This part of the data set records a search for the share of O replaced by S that brings the longitudinal speed of sound of Li2SnO3 (Cmc2_1) to 4.456 km/s, to within 0.002 km/s, using calculations with MACE-MPA-0+D3(BJ) in MACE. The settings available for runs are 16.7, 66.7, 83.3 and 100 %, and each run uses exactly one of them.

The first run, at 83.3 %, gives 4.451 km/s.

The value is below the target. Since one run alone does not tell in which direction to go, a second one follows at 100 %, giving 4.395 km/s.

The last change went the wrong way. A run on the other side, at 66.7 %, returns 4.457 km/s.

This meets the target of 4.456 km/s within the tolerance, and the search stopped after three runs in total.